The question addressed was at what thickness of a film with (110) faces the mean nearest-neighbour distance of YAlSi (Cmcm) would be 2.67 Å, with a tolerance of 0.01 Å. It was answered by a series of PBE calculations in VASP 6.6.1. The calculations were restricted to 3.7, 7.5, 11.2 and 14.9 Å, and no other settings were available.

A first calculation was carried out at 14.9 Å and gave 2.73 Å. Because the opening run sat at an extreme of the range and its result exceeded the target, the search continued from the one side left open. Setting 11.2 Å was tried next and yielded 2.72 Å.

Since the last step had not gone far enough, the next run was made beyond it, at 7.5 Å, yielding 2.69 Å. Although the previous step moved towards the target, it fell short, and a run at 3.7 Å followed. The result was 2.67 Å. The value was within the tolerance, so the search concluded after four runs.